Among 10 crystals of three elements, one with a volume per atom of 13.582 Å³, within 0.300 Å³, was sought. Candidates were calculated one after another with PBE+D3(BJ), using VASP 6.6.1. The following table gives the known mean atomic mass of each candidate.

```
candidate,structure,mean atomic mass (u)
Pt3Sn2Se10,P-3m1,107
W4Se3S5,P3m1,94
SiSn3Se8,P-3m1,85
BiSb3Te6,R-3m,134
BiSb3Se6,R3m,105
In2Cd2O5,P-3m1,59
Sn3PbO4,Pmm2,78
TiWSe4,P-3m1,91
TaSn2Se6,P-3m1,99
GaAlP2,P3m1,40
```

The search was guided by a trend seen earlier for crystals of three elements: where the mean atomic mass was higher, the volume per atom was mostly larger as well.

The calculation for Pt3Sn2Se10, the starting candidate, gave 21.982 Å³. A candidate with a lower mean atomic mass was needed because the result was too high. In2Cd2O5, with 59 u, gave 13.560 Å³. This crystal matched the target of 13.582 Å³, and the search was ended after two runs.